Searching among films that contain fluorine for a given electron affinity

The task is to find, among 12 films that contain fluorine, a crystal whose electron affinity is 3.611 eV within 0.200 eV. Each candidate is calculated in turn with PBE, using CP2K 2026.2. The crystal structures had been relaxed beforehand with PBEsol. The following table lists the band gap of the candidates, as found in earlier calculations.

| candidate | crystal structure | film | band gap (eV) |
|---|---|---|---|
| CaF2(001) | Pnma | 3.5 Å | 7.5 |
| TiInF4(110) | P-43m | 7.2 Å | 0.4 |
| LuF3(10-10) | P-3m1 | 13.4 Å | 6.9 |
| SrBrF(100) | P4/nmm | 10.5 Å | 4.3 |
| AlF3(10-10) | R-3c | 4.3 Å | 6.4 |
| Rb2NiF6(110) | Fm-3m | 11.9 Å | 1.6 |
| Si2Ge2F(010) | – | 13 Å, H-capped, F at the surface | 0.4 |
| CsReN2F2(001) | C2/c | 6.1 Å | 1.8 |
| Na4H3F(110) | P4/mmm | 9.5 Å | 3.8 |
| Si4F(111) | – | 13 Å, H-capped, F at the surface | 0.9 |
| Cs2NF(100) | Imm2 | 7.4 Å | 0.7 |
| CsRbNiF6(110) | F-43m | 12.3 Å | 1.6 |

Among films that contain fluorine, a larger band gap has mostly gone with a smaller electron affinity in earlier results, and this guides which candidate to try. The search opens with Si4F(111), which gives 5.686 eV. To bring the value down, we move to Na4H3F(110), whose band gap of 3.8 eV is larger. Its result is 0.583 eV. The straight line through the last pair of results reaches the target at a band gap of about 2.1 eV. We therefore take CsReN2F2(001), whose band gap is 1.8 eV, and find 3.621 eV. This is the crystal we were looking for, so the search ends here.